### Matching a wanted mean nearest-neighbour distance within crystals of space group P2

Goal: find, among 13 crystals of space group P2, one with a mean nearest-neighbour distance of 1.94 Å (±0.03 Å). Each candidate is calculated in turn with PBEsol in VASP.

The table gives the mean atomic mass, known beforehand for all candidates.

```
candidate      mean atomic mass (u)
HfTa2Si2Ge4                    98.6
NiAuSn6Bi2                    138.6
ScCuW2O8                       50.3
AlCuW2O8                       48.9
La4Cu2AgAuSe8                 101.2
TaNbSi4                        64.4
Li6NbAsO8                      21.1
In7Cu2Ag2Au                   112.0
Al8As5P3                       42.7
HfTiTaNbN4                     69.5
TaNbBi2O8                      68.3
YTaNbAlO8                      43.1
Ti2Al5Pt                       53.2
```

Earlier results for crystals of space group P2 show that a higher mean atomic mass mostly goes with a larger mean nearest-neighbour distance, which guides the choice here.

The first candidate is In7Cu2Ag2Au, with a mean nearest-neighbour distance of 2.77 Å. Too high. A lower mean atomic mass should help, so YTaNbAlO8 (43.1 u) comes next and yields 1.93 Å. It matches 1.94 Å, which ends the search after two runs.